mBJ calculations in VASP are used to find, among 10 crystals of three elements, one with a band gap of 3.7 eV. A result within 0.1 eV counts as a match. Candidates are calculated one by one. All calculations start from structures that had been relaxed with PBE. The mean atomic mass of each candidate is already known and listed below.

\begin{tabular}{lrr}
\hline
candidate & structure & mean atomic mass (u) \\
\hline
In6P5N & C222 & 71 \\
Si3Ge3N8 & Cc & 30 \\
Pb4SeS3 & Cmmm & 125 \\
AgReO4 & I4\_1/a & 60 \\
GaInO3 & R32 & 47 \\
PbTiO3 & Amm2 & 61 \\
TaSbO5 & Cmmm & 55 \\
TiGeO4 & P-4m2 & 31 \\
LiTaO3 & R-3c & 47 \\
Ge2SiN4 & R3m & 33 \\
\hline
\end{tabular}

Among crystals of three elements, those with a higher mean atomic mass mostly have a smaller band gap. The search uses this as a guide.

The first run is for AgReO4. Its band gap is 2.8 eV.

This is too low. A crystal with a lower mean atomic mass is next: Ge2SiN4, with 33 u. It gives 3.2 eV.

Too low. Si3Ge3N8 is chosen next for its lower mean atomic mass of 30 u. The result is 4.3 eV.

The result is above the target. The next candidate should have a higher mean atomic mass. TiGeO4, at 31 u, gives 3.7 eV.

The crystal meets the target. No further candidates are needed.